**Which thickness of a film with (110) faces gives ZnBeO2 (I-42d) the electron affinity we want?**

Calculations with PBEsol, run in VASP, are used here to find the thickness of a film with (110) faces that brings the electron affinity of ZnBeO2 (I-42d) to 3.53 eV within 0.01 eV. The calculations can only be run at a fixed set of settings: 4.5, 6, 7.5 and 9 Å.

Starting at 6 Å, the calculation gives 3.60 eV. That is too high, and one run does not show which way to go, so a second run is made at 9 Å. It gives 3.66 eV. That move led away from the target. Turning around, a run at 4.5 Å yields 3.54 eV. This lands close enough to the target of 3.53 eV, and the search stops there.